# Finding the biaxial strain in the (001) plane that gives Al2Ga4SbAs4P (C2) a set volume per atom

Find, with PBEsol in VASP, the biaxial strain in the (001) plane that gives Al2Ga4SbAs4P (C2) a volume per atom of 23.483 Å³ within 0.050 Å³. The calculations can be run at -2, -1, 0, +1 and +2 % and at no other setting.

At 0 %: 23.227 Å³.

Value too low. Since stretching a crystal usually gives it more volume, next: +2 %, giving 23.703 Å³.

Drawing a straight line through the last two results gives roughly +1.1 %. The closest setting, +1 %, yields 23.469 Å³.

This is within the tolerance of the target, so the search ends.